Here the target is a band gap of 5.64 eV for Si3GeO8 (P2/m), within 0.04 eV, and the quantity we vary is the biaxial strain in the (001) plane. Calculations are done with HSE06@PBE in GPAW. We did not relax the structures again, since they had already been relaxed with PBE. Keep in mind that calculations are available only at -1, 0, +1 and +2 %, so the answer has to be one of these settings.

We start at 0 % and obtain 5.51 eV.

Since the result lies below the target and a single run shows no trend, we add a run at −1 %. It gives 5.72 eV.

Neither −1 % nor 0 % gives a result within the tolerance, although the target of 5.64 eV lies between them and they are adjacent settings. The closest result is the one for −1 %, namely 5.72 eV. A straight-line estimate between the two places the target at about −0.6 %.